We want the biaxial strain in the (0001) plane at which the volume per atom of SiC (P3m1) comes to 10.43 Å³, give or take 0.01 Å³, and we are finding it with PBEsol in the unnamed code. Only -0.5, 0, +0.5 and +1 % are open to us as settings for the runs.

We started at 0 % and got 10.33 Å³.

Our current value is too low, and stretching a crystal usually gives it more volume. That tells us which side to search, so the next setting was +0.5 %, giving 10.43 Å³.

We are now within the tolerance of the target, so no further runs are needed. In total the search took two runs.